The target is a density of 18.6 g/cm³, within 0.4 g/cm³. The candidates are 13 crystals that contain iridium. They are calculated one after the other with r2SCAN+rVV10 in VASP. The following table gives the mean atomic mass, known in advance, for all candidates:

| candidate | structure | mean atomic mass (u) |
|---|---|---|
| HfAlIrRu | F-43m | 124.7 |
| Ni2IrSi6 | I4/mmm | 53.1 |
| Pt3Ir5WMo7 | Pm | 150.1 |
| CuIr | P4/mmm | 127.9 |
| CaIr2 | cubic Laves | 141.5 |
| GaIr | CsCl type | 131.0 |
| AlGa3Ir4 | Im-3m | 125.6 |
| NbIr3 | Cu3Au type | 167.4 |
| IrRu | P-3m1 | 146.6 |
| Al4CoNi2Ir | Pmmm | 59.6 |
| Al3Ir | P-6m2 | 68.3 |
| HfInIrRu | F-43m | 146.7 |
| IrO2 | rutile | 74.7 |

Earlier work on crystals that contain iridium links mean atomic mass to density. A higher mean atomic mass mostly comes with a higher density. The choice of candidates follows this. The search begins with Al3Ir. The result is 7.5 g/cm³. This is too low. The next candidate should have a higher mean atomic mass. NbIr3, at 167.4 u, gives 18.7 g/cm³. The result matches the target within the tolerance. The search ends with this crystal after two runs.